A value of the pressure is looked for at which the lattice parameter a of BaCaHf2O6 (Pmm2) lies within 0.0020 Å of 4.0973 Å. The calculations are done in CP2K with PBE. For this question, the settings at which runs can be carried out are 0, 2, 4 and 6 GPa, and no others.

The search is started at 0 GPa, where 4.1317 Å is obtained.

A value that is too high has been obtained. As pressure usually shortens the lattice parameters, the next run is made at 2 GPa. This run yields 4.1147 Å.

By a linear estimate through the last two points, about 4.0 GPa would be needed. The run is therefore made at 4 GPa, the nearest available setting, and gives 4.0986 Å.

The result is close enough to the target, 4.0973 Å, and no further runs are needed. In total, three runs were made.